**Finding the strain along [001] under uniaxial stress at which NaH4C3N3O4 (P-1) reaches a target minimum direct gap**

The goal is a minimum direct gap of 4.621 eV for NaH4C3N3O4 (P-1), within 0.005 eV, by adjusting the strain along [001] under uniaxial stress. The runs below were done with PBE+D3(BJ) in VASP. Of all the settings one might want, only -2, -1, 0, +1 and +2 % can actually be computed.

At 0 % the result is 4.604 eV. The result falls short of the target, but one point gives no direction. A run at −1 % gives 4.579 eV.

A straight line through the last two runs reaches the target at about +0.7 %. The nearest available setting is +1 %, which gives 4.620 eV. That counts as a match for the target, and the search is finished after three runs.

Here are all the runs described above, in the order they were made:

| strain (%) | minimum direct gap (eV) |
|---|---|
| 0 | 4.604 |
| −1 | 4.579 |
| 1 | 4.620 |